Which of the crystals of three elements has the wanted longitudinal speed of sound

Among 11 crystals of three elements, we look for one that reaches a longitudinal speed of sound of 3.149 km/s, within 0.200 km/s, calculating each candidate with MACE-MPA-0 in MACE. Earlier calculations give the volume per atom of each candidate, as the following table lists.

```
candidate	structure	volume per atom (Å³)
VWB4	Pmma	8.3
Co3Ni2Si10	C2/m	13.1
BaLi2O2	I4_1/amd	16.3
Hf2TeS3	Ima2	25.4
Co2AgIr	Pmm2	13.9
CsErSe4	P4/nbm	29.6
RuMoSi	half-Heusler	16.6
AlInSe2	P4/mmm	23.5
Li5PCl2	P2/m	18.5
TaNb3P4	Pmm2	15.5
AlIn3S6	R3	21.3
```

Among crystals of three elements, a larger volume per atom mostly goes with a lower longitudinal speed of sound, as earlier results show. The search uses this to choose its candidates.

We begin with AlIn3S6 and obtain 5.047 km/s. Since the value is too high, we choose CsErSe4, with a larger volume per atom of 29.6 Å³. The calculation gives 3.269 km/s. So the search ends here, with the crystal it looks for.